**Screening crystals of three elements by volume per atom**

We want a crystal with a volume per atom of 26.722 Å³, to within 0.600 Å³, from a list of 12 crystals of three elements. The calculations, with LDA+U in Quantum ESPRESSO, go one candidate at a time.

Each candidate comes with a known mean atomic mass, as listed here.

| candidate | structure | mean atomic mass (u) |
|---|---|---|
| TiGeO4 | Cmmm | 30.75 |
| Zn4SeS3 | P3m1 | 54.58 |
| Mg5CdO6 | P-6m2 | 27.49 |
| VCdO3 | Cmcm | 42.27 |
| CaTiO3 | cubic perovskite | 27.19 |
| MgZnSe2 | P6_3mc | 61.91 |
| AlCuTe2 | P3m1 | 86.43 |
| ZnCdO2 | Cmmm | 52.45 |
| Cd4SeS3 | P3m1 | 78.10 |
| Ti2SiO2 | I-4m2 | 31.16 |
| TiSiO4 | I4_1md | 23.32 |
| Hg4SeS3 | P3m1 | 122.19 |

Among crystals of three elements, a higher mean atomic mass has mostly gone together with a larger volume per atom in earlier results, and the search makes use of this.

1. We start with CaTiO3. Its volume per atom is 11.147 Å³.
2. The result is below the target. Turning to a crystal with a higher mean atomic mass, we pick AlCuTe2 (86.43 u) and get 26.892 Å³.

This result is within the tolerance, and so this crystal is the answer to the search.